The question is which of 12 crystals of space group Cm has a minimum direct gap of 5.58 eV, within 0.10 eV. I calculated the minimum direct gap with mBJ in VASP, one candidate at a time. For the geometries, I used structures that had already been relaxed with PBEsol, a different method. Here are the candidates with their known mean atomic mass:

| candidate | mean atomic mass (u) |
|---|---|
| Sc2GaIn3N6 | 49.01 |
| YSc3GaN5 | 36.35 |
| AlInO3 | 37.96 |
| Mg2Al3GaO8 | 23.38 |
| Sc3AlGaN5 | 30.16 |
| Al4Ga2Sb3As3 | 69.79 |
| Al5GaSb4P2 | 62.80 |
| MgZn3Hg2Se6 | 91.29 |
| Mg3Zn2HgO6 | 41.69 |
| CdSnO3 | 55.82 |
| Al6SbAsP4 | 40.21 |
| In2Cd3GeO8 | 54.82 |

Among crystals of space group Cm, the earlier data show mean atomic mass and minimum direct gap mostly moving in opposite directions: a higher mean atomic mass usually means a smaller minimum direct gap. The choice of candidates follows that.

1. Al6SbAsP4 comes first, at 1.77 eV.
2. Too low. Moving to a lower mean atomic mass, the next candidate is Sc3AlGaN5 (30.16 u), which gives 2.29 eV.
3. Too low means going to a lower mean atomic mass. For Mg2Al3GaO8 (mean atomic mass 23.38 u) the result is 5.53 eV.

This crystal fits 5.58 eV, which means the search is over after three runs.